The search covers 11 crystals of space group P-6m2. Target: an elastic constant C33 of 667.86 GPa, within 30.00 GPa. Each run is one PBEsol calculation in the unnamed plane-wave code for one candidate.

The table lists the volume per atom for each candidate. These values come from earlier calculations.

```
candidate  volume per atom (Å³)
Cu3Pd3Sn2                 14.89
InCuAu2                   17.03
K2ZnCdAs2                 27.76
BaBi                      43.89
CrMo3C2N2                  9.53
TaNb3N4                   10.44
TaNi6Si4                  11.66
Ti4InGeC2                 13.84
HfTaAlC                   15.04
Ti3MoN4                    9.55
TiCo6Mo                   11.02
```

Earlier results for crystals of space group P-6m2 show that a larger volume per atom mostly goes with a lower elastic constant C33. This guides the choice.

1. The first candidate is CrMo3C2N2. Its elastic constant C33 comes out at 865.98 GPa.
2. Above the target. Next candidate: InCuAu2, with a larger volume per atom of 17.03 Å³. Result: 155.71 GPa.
3. A straight line through the last two results puts the target at a volume per atom of about 11.62 Å³. Of the remaining candidates, TaNi6Si4 comes nearest (11.66 Å³). It gives 334.89 GPa.
4. Below the target. Next candidate: Ti3MoN4, with a smaller volume per atom of 9.55 Å³. Result: 828.00 GPa.
5. A straight line through the last two results reaches the target at a volume per atom near 10.24 Å³. The closest candidate still left is TaNb3N4 (10.44 Å³), which gives 661.51 GPa.

So this is the crystal we were looking for.